I want the share of Si replaced by Ge that brings the mean nearest-neighbour distance of ZnSiS3 (single layer) to 2.3012 Å, within 0.0005 Å, and I find it through PBEsol calculations in GPAW 26.7.0. Only the following settings can be used for a run: 0, 33.3, 66.7 and 100 %.

My first run is at 33.3 % and gives 2.3021 Å. This is too high. To learn which way to move, I run a second point at 66.7 %, which gives 2.3045 Å. The last change made things worse, so I switch to 0 % on the opposite side. The result is 2.2998 Å. This search found no setting within the tolerance. The target, 2.3012 Å, lies between the results of the neighbours 0 % and 33.3 %. I keep 33.3 % as the closest, with 2.3021 Å, and a linear estimate between the two gives about 20 %.